This search looks for the pressure that gives ScGa2InO6 (P3m1) a band gap of 2.67 eV, allowing 0.01 eV. All runs are done in VASP with r2SCAN. The structures used here come from a prior relaxation with PBEsol. The available settings are restricted to 0, 2, 4 and 6 GPa.

At 0 GPa, the first calculation yields 2.59 eV. Because the starting setting lies at the edge of the range and its result is too low, the remaining settings all lie on one side. Of these, 2 GPa is run next and yields 2.68 eV. With this result inside the tolerance of the target, the search is complete. Interpolation between the runs places an exact value of 2.67 eV at about 1.78 GPa.